This section determines, by PBE calculations in Quantum ESPRESSO 7.5, the biaxial strain in its plane that brings the maximum zone-centre phonon frequency without LO shift of WSeS (single layer) to 403 cm⁻¹ within 1 cm⁻¹. Calculations are available only at the following settings: -2, -1, 0, +1 and +2 %.

The search begins at 0 %, where the value obtained is 407 cm⁻¹. Since the result lies above the target and one run fixes no direction, a further run is made at −2 %. It yields 415 cm⁻¹. A straight line through the last two runs reaches the target at about +1.0 %. The nearest available setting is +1 %, which gives 403 cm⁻¹. The deviation from 403 cm⁻¹ is within the tolerance. The search is complete after three runs.

A complete record of the runs, in the order carried out, is given below.

```
strain (%)	max. phonon at Γ, no LO shift (cm⁻¹)
0	407
-2	415
1	403
```